## A search among crystals of four elements for a given minimum direct gap

The question is which of 8 crystals of four elements has a minimum direct gap of 0.448 eV, within 0.070 eV. The minimum direct gap is calculated with r2SCAN+D3(BJ) in GPAW, one candidate at a time. All structures used here had previously been relaxed with r2SCAN. Each candidate's mean atomic mass, known beforehand, is given below.

```
candidate    structure  mean atomic mass (u)
ZnCdHgTe3         P3m1                 126.9
CsGeIBr2        P4/mmm                  98.4
Ga2TeSeS            Cc                  75.6
Zn2Cd4Te5Se       Pmm2                 108.1
Al2InAsP2        I-4m2                  50.9
MgZn2SeS2         P3m1                  49.7
ZnCdHgS3          P3m1                  79.1
ZnCdHgSe3         P3m1                 102.5
```

Among crystals of four elements, a higher mean atomic mass has mostly come with a smaller minimum direct gap in earlier results, which guides the selection.

Starting with CsGeIBr2, the result is 0.552 eV.

Since the result lies above the target, the next candidate should have a higher mean atomic mass. The choice is ZnCdHgSe3 (102.5 u), giving 0.423 eV.

This is the crystal in question, and no further candidates need be examined.